## Adjustment of strain along [100] under uniaxial stress to a target density in Si2Ge (C2/m)

This section determines, by calculation with TPSS in VASP, the strain along [100] under uniaxial stress that gives Si2Ge (C2/m) a density of 3.30 g/cm³ to within 0.01 g/cm³. At settings other than 0, +1.2, +2.4 and +3.6 %, no runs could be done.

A first run is made at +3.6 %. It gives 3.27 g/cm³. It is known that stretching a crystal usually lowers its density. With the current value too low, the search therefore moves to +2.4 %, where the result is 3.30 g/cm³. The deviation from the target is now within the tolerance, and the search is concluded.